**The transverse strain of MgZnSe2 (P3m1) versus the strain along [1-100] under uniaxial stress, and where it meets the target**

At what strain along [1-100] under uniaxial stress does MgZnSe2 (P3m1) get a transverse strain of −0.140 %, within 0.030 %? Calculations with PBE in VASP answer that. Settings other than -1, -0.5, +0.5 and +1 % could not be run, so only those values are covered.

I began at −0.5 % and got 0.157 %. Here the physics helps: a crystal that is stretched in one direction usually shrinks across it. With the current value too high, the search moves to +0.5 %, giving −0.155 %. That matches −0.140 % within tolerance, so the search is done. Exactly −0.140 % would fall at about +0.452 %, interpolated between the runs.